Pressure needed to reach a target lattice parameter b in Sr2ZrHfO6 (Amm2)

At which pressure does the lattice parameter b of Sr2ZrHfO6 (Amm2) reach 5.7879 Å, within 0.0030 Å? This is answered here by calculations with PET-MAD-S 1.6 in UPET. The runs were limited to 0, 2, 4 and 6 GPa, and any answer has to be chosen from among these settings.

A first calculation at 6 GPa yields 5.7687 Å.

Because pressure usually shortens the lattice parameters, a result that is too low tells us which side to search on. The next run uses 4 GPa and gives 5.7876 Å. Since this lies within the tolerance, the search is finished.